For PtRu5 (Pmmn), the biaxial strain in the (001) plane is varied until the density lies within 0.020 g/cm³ of 14.352 g/cm³. The density at each setting is calculated with PBEsol in SIESTA. Runs are available only at -0.75, 0, +0.75 and +1.5 %.

We begin at 0 % and obtain 14.218 g/cm³. The last result is too low. Given that stretching a crystal usually lowers its density, the search continues with −0.75 %. The result there is 14.359 g/cm³. The value falls inside the tolerance, and the search ends here. Between the runs, the interpolated setting for exactly 14.352 g/cm³ is about −0.713 %.